Using r2SCAN in the unnamed code, I searched for the biaxial strain in the (100) plane at which the calculated minimum direct gap of ZnCdSi2As4 (I-4) equals 1.11 eV to within 0.01 eV. Calculations can be carried out only at the following settings: -1, 0, +1 and +2 %.

I began at 0 % and obtained 1.30 eV.

The result is too high, but one point cannot show the direction of change, so I added a run at +1 %. This gave 1.24 eV.

Since the change was in the right direction but too small, I pushed further, to +2 %, and found 1.11 eV.

This is close enough to 1.11 eV to fall within the tolerance, so no further runs were needed.